# Finding a target minimum direct gap among crystals of space group R3 that contain oxygen

The question is which of 12 crystals of space group R3 that contain oxygen has a minimum direct gap of 1.95 eV, within 0.09 eV. The minimum direct gap is calculated for one candidate at a time with PW91 in GPAW. The crystal structures had been relaxed with PBEsol before these calculations. The table below gives the known mean atomic mass of every candidate.

```
candidate,mean atomic mass (u)
Li2BiSbO6,44.1
ZnSi2GeO6,29.0
MgHgGeSnO6,51.2
Li2NbBiO6,41.2
ScGa3O6,35.0
AlGaIn2O6,42.2
Li2NbSbO6,32.5
ZnCdSi2O6,33.0
Li2TaVO6,34.2
Li2TaNbO6,38.4
Li2TaPO6,32.2
Al3GaO6,24.7
```

Among crystals of space group R3 that contain oxygen, a higher mean atomic mass has mostly been found together with a smaller minimum direct gap in earlier results. The choice of the next candidate was guided by this. The search is started with Li2TaNbO6. Its minimum direct gap is found to be 3.37 eV. The value lies above the target, and a candidate with a higher mean atomic mass is taken: Li2BiSbO6 (44.1 u), which gives 1.98 eV. The search is complete at this point. The crystal sought is this one, found after two runs.